At which biaxial strain in the (0001) plane does the density of Na2SeO3 (P321) come to 3.12 g/cm³, within 0.01 g/cm³? This is determined with PET-OMat-S in UPET. Calculations are available for 0, +0.75, +1.5 and +2.25 % only.

At 0 %, the first run yields 3.19 g/cm³. So far the value is too high. +0.75 % is tried next, since stretching a crystal usually lowers its density. It gives 3.16 g/cm³. Linear estimation from the last two results gives about +1.75 %. At +1.5 %, the nearest setting available, 3.12 g/cm³ is obtained. This result lies within the tolerance, so no further runs are made.